The target was an effective electron mass of 0.234 mₑ, within 0.010 mₑ, among 9 crystals of space group C2. Each candidate was calculated separately with r2SCAN in VASP 6.6.1.

The following table gives the band gap of the candidates, as found in earlier calculations.

| candidate | band gap (eV) |
|---|---|
| Sc2In2As3F3 | 0.525 |
| LuYSi2O7 | 5.358 |
| Si2GeO6 | 5.425 |
| GaIn3Te2Se2 | 0.500 |
| In2Ag2TeSe3 | 0.402 |
| Sc2In2P3F3 | 0.729 |
| Al8Ga2Sb5AsP4 | 1.095 |
| SiGeS2O2 | 3.143 |
| Sc2In2N3F3 | 2.139 |

In earlier results for crystals of space group C2, those with a larger band gap had mostly shown a larger effective electron mass. The candidates were selected on this basis.

First, SiGeS2O2 was calculated, giving 0.751 mₑ. Since the value was above the target, the search moved to a smaller band gap with In2Ag2TeSe3, at 0.402 eV, which gave 0.059 mₑ. A linear estimate through the last two results suggested a band gap near 1.095 eV. The nearest remaining candidate, Al8Ga2Sb5AsP4 at 1.095 eV, yielded 0.237 mₑ. With this result, the crystal that had been sought was found after three runs.